## SnSe (CsCl type): finding the volume per atom that gives a chosen pressure

At which volume per atom does the pressure of SnSe (CsCl type) come to 4 GPa, within 1 GPa? I answered this with r2SCAN calculations in VASP. Runs can be done at 18.85, 20.138, 21.749, 23.091 and 24.705 Å³ and at no other setting.

At 18.85 Å³, the first run gave 25 GPa. The current value is too high. A smaller volume means a higher pressure, so I chose 20.138 Å³ as the next setting. It gave 16 GPa. The last two runs put the target at about 21.9 Å³ on a straight line. At 21.749 Å³, the nearest available setting, I got 8 GPa. A straight line through the last two runs reaches the target at about 22.6 Å³. The nearest setting available is 23.091 Å³, and it gave 4 GPa. Since this lies within the tolerance, no further runs were needed. The search took four runs in total.